Finding a given formation energy within crystals that contain sulfur

The aim is to find, among 13 crystals that contain sulfur, one with a formation energy of −0.202 eV/atom, within 0.040 eV/atom. Candidates are calculated one by one with PBEsol in Quantum ESPRESSO. Known mean atomic masses of the candidates:

| candidate | structure | mean atomic mass (u) |
|---|---|---|
| NbAg3S4 | P-43m | 68.09 |
| ZnSiS3 | Cc | 37.93 |
| Hg4SeS3 | Pmm2 | 122.19 |
| Pb4TeSeS2 | C2/m | 137.44 |
| Cd8Se5S3 | P2/m | 86.89 |
| Mg3ZnS4 | R-3m | 33.32 |
| SbS | NiAs type | 76.91 |
| CdHgSnSe2S2 | C2 | 93.40 |
| Na6LiAuS4 | C2/m | 39.17 |
| NbCu3S4 | P-43m | 51.47 |
| ZrS2 | P4_2/nmc | 51.78 |
| FeAsS | P2_1/c | 54.28 |
| Hg2SeS | P3m1 | 128.05 |

Among crystals that contain sulfur, earlier results link a higher mean atomic mass to a higher formation energy in most cases. The search uses this.

The first run, on Cd8Se5S3, yields −0.484 eV/atom. Since the result lies below the target, Hg4SeS3 comes next, with a higher mean atomic mass of 122.19 u. Its value is −0.180 eV/atom. This crystal fits the target, and no further candidates are needed.